Our goal is a crystal with a formation energy of -1.215 eV/atom, within 0.100 eV/atom, among 13 crystals of space group P-42m. With LAK in VASP, we calculate one candidate at a time until we find one. Earlier calculations already give the mean nearest-neighbour distance for each candidate, as listed in the following table.

```
candidate   mean nearest-neighbour distance (Å)
Ga4SbAs2P                                 2.485
ZrHf2MoO8                                 2.058
In4SbAsP2                                 2.661
ZrHf2TiO8                                 2.004
Li2VCuS4                                  2.266
LiTaCu2S4                                 2.351
ZrHf2NbO8                                 2.049
In4SbAs2P                                 2.680
LiTaCu2Se4                                2.476
LiVCu2S4                                  2.262
Ga4Sb2AsP                                 2.515
LiTaCu2Te4                                2.671
ZrHf2SiO8                                 1.899
```

The choice of candidates is guided by earlier results for crystals of space group P-42m, in which a larger mean nearest-neighbour distance mostly comes with a higher formation energy. The first candidate is In4SbAs2P, and the calculation gives -0.394 eV/atom. Since we are above the target, the next candidate should have a smaller mean nearest-neighbour distance. We choose Ga4Sb2AsP, whose mean nearest-neighbour distance is 2.515 Å, and get -0.347 eV/atom. Against our expectation, the result for Ga4Sb2AsP moved away from the target, a reminder that the mean nearest-neighbour distance is only a rough guide. The search continues. Since we are above the target, the next candidate should have a smaller mean nearest-neighbour distance. We choose LiTaCu2S4, whose mean nearest-neighbour distance is 2.351 Å, and get -1.021 eV/atom. A straight line through the last two results puts the target at a mean nearest-neighbour distance of about 2.304 Å. Of the candidates left, Li2VCuS4 is closest, at 2.266 Å. It gives -1.156 eV/atom. The search among the crystals is complete, since this one meets the target of -1.215 eV/atom.